At which strain along [111] under uniaxial stress does ZnAu (CsCl type) have a density of 14.26 g/cm³, within 0.01 g/cm³? We answer this question with PBEsol calculations in the unnamed code. Only the settings -0.5, 0, +0.5 and +1 % are open to us for calculations.

The search starts at 0 %, where the result is 14.23 g/cm³.

So far the result is too low. We know that stretching a crystal usually lowers its density. This points to -0.5 %, which yields 14.26 g/cm³.

This result, 14.26 g/cm³ at -0.5 %, lies close enough to 14.26 g/cm³, and we stop after two runs.